# Finding the biaxial strain in the (001) plane at which Sn4PbSe5 (I4/mmm) reaches a target strain normal to the plane

Using VASP with PBEsol, we search for the biaxial strain in the (001) plane that gives Sn4PbSe5 (I4/mmm) a strain normal to the plane of 0.14 %, accepting any result within 0.03 % of this value. The setup permits computations at -1.6, -0.8, +0.8 and +1.6 %, and no further settings are included in the series.

We begin at +1.6 %, where the calculation yields -0.26 %. As the current result is too low and a crystal that is stretched in a plane usually gets thinner across it, the search continues on the side this indicates, with +0.8 %. That run gives -0.13 %. Drawing a straight line through the two most recent results, we estimate that the target is reached near -0.86 %. We therefore run at -0.8 %, the closest available setting, and obtain 0.13 %. This lies within the tolerance around the target of 0.14 %, so the search ends here after three runs.